# Volume per atom of K3Bi (Fm-3m) as a function of pressure

For K3Bi (Fm-3m), I searched for the pressure that gives a volume per atom of 36.33 Å³, within 0.20 Å³. The runs used r2SCAN in VASP 6.6.1. I can only run it at 0, 0.5, 1 and 1.5 GPa.

At 0 GPa, the first result is 39.84 Å³. Right now the value is too high. Since pressure lowers the volume per atom, I moved to 1 GPa. The value there is 37.34 Å³. Drawing a straight line through the last two points puts the target near 1.40 GPa. The nearest setting I can use is 1.5 GPa. It gives 36.35 Å³. That is close enough to the target of 36.33 Å³, and I stopped there.